One of 14 crystals that contain caesium with a minimum direct gap of 3.005 eV, within a tolerance of 0.200 eV, is sought. The candidates are calculated in turn with G0W0@PBE, using VASP 6.6.1. All calculations were performed on structures that had been relaxed with PBEsol beforehand.

The candidates are listed below together with their mean atomic mass, which is already known.

```
candidate,mean atomic mass (u)
Cs2SnBr6 (Fm-3m),95.99
CsNaH2O2 (Pm),31.65
Cs2LiAlH6 (Fm-3m),30.58
Cs2PtH6 (Fm-3m),51.88
CsAu3Se2 (P-3m1),146.96
CsH (rock salt),66.96
Cs2SnBr4Cl2 (I4/mmm),86.12
CsCdBr3 (cubic perovskite),97.01
Cs2TaNbO6 (Fm-3m),63.57
CsN3 (P4/mmm),43.73
CsGeBr3 (cubic perovskite),89.05
CsCl (rock salt),84.18
Cs2InAgF6 (Fm-3m),60.25
CsNbF6 (R-3),42.48
```

For crystals that contain caesium, a higher mean atomic mass has mostly been found to go with a smaller minimum direct gap in earlier results, and the choice of the next candidate is guided accordingly.

The first candidate is Cs2SnBr4Cl2, for which a minimum direct gap of 3.600 eV is obtained. This result is too high, so a crystal with a higher mean atomic mass is taken next: Cs2SnBr6, with a mean atomic mass of 95.99 u. It gives 3.221 eV. If the last two results are joined by a straight line, the target corresponds to a mean atomic mass of about 101.62 u. Among the remaining crystals, CsCdBr3, at 97.01 u, lies nearest. It yields 2.548 eV. It is expected, on the evidence of the completed runs and of the search rule, that the wanted crystal has a mean atomic mass between 95.99 u and 97.01 u. No untried candidate is found in this interval, so the search ends here. Of the crystals computed, Cs2SnBr6 came closest, with 3.221 eV.